Screening crystals that contain indium by effective electron mass

Which of 10 crystals that contain indium has an effective electron mass of 0.26 mₑ, within 0.02 mₑ? We calculate the effective electron mass for one candidate at a time with PBEsol in VASP 6.6.1. The table below gives the minimum direct gap for each candidate, as obtained in earlier calculations.

```
candidate          minimum direct gap (eV)
AlIn2SbP2 (I-4m2)                      0.4
LaIn2BiO6 (P-3m1)                      2.4
Li2GaInO4 (C2/m)                       3.0
ScAlGa2In2N6 (Cm)                      1.4
Al4GaInAs6 (P3m1)                      0.6
Sc5GaInN7 (Cm)                         1.1
Zn2GaIn3O8 (R-3m)                      1.4
CsInCl2 (Cmcm)                         1.4
In6AsP5 (P-4m2)                        0.4
In2GeSnO7 (Cm)                         1.7
```

To choose the next candidate, we rely on a trend seen in earlier results for crystals that contain indium: a larger minimum direct gap mostly comes with a larger effective electron mass.

1. We start with Al4GaInAs6, which gives 0.07 mₑ.
2. The value is too low. ScAlGa2In2N6 has a larger minimum direct gap, namely 1.4 eV, so it comes next, giving 0.20 mₑ.
3. From the last two results, a straight line reaches the target at a minimum direct gap of about 1.8 eV. We take In2GeSnO7 (1.7 eV), the nearest remaining candidate, and get 0.22 mₑ.
4. Going by a linear estimate through the last two results, the target lies at a minimum direct gap near 2.3 eV. Among the remaining crystals, LaIn2BiO6 is closest with 2.4 eV, and it gives 0.58 mₑ.

The results so far and the rule that guided the search indicate that the crystal we are after should have a minimum direct gap between 1.7 eV and 2.4 eV. None of the untried candidates falls in that range, so the search ends here without a match. The closest result was that of In2GeSnO7, at 0.22 mₑ.